Which of 9 crystals of space group Cm has a band gap of 4.62 eV, within 0.08 eV? We calculated the band gap with PBE in Quantum ESPRESSO, one candidate at a time. The structures used here had been relaxed with PBEsol. Below, the candidates are listed with their known mean atomic mass.

```
candidate   mean atomic mass (u)
In2SiGeO7                  40.21
Sc2SiGeO7                  27.51
MgCd3Se2S2                 72.95
AlIn3AsP3                  67.41
Al6Sb2As3P                 55.10
Al2Ga5As6N                 61.87
TaInBiSbO8                 62.88
YGa2N3                     45.06
LuAlGa2O6                  43.74
```

For crystals of space group Cm, earlier results show that the band gap is mostly smaller where the mean atomic mass is higher. The search made use of this. In2SiGeO7 was calculated first. It gives 2.57 eV. The result falls short of the target. Sc2SiGeO7, with its lower mean atomic mass of 27.51 u, gives 4.60 eV. The result is within the tolerance, so the search ends with this crystal after two runs.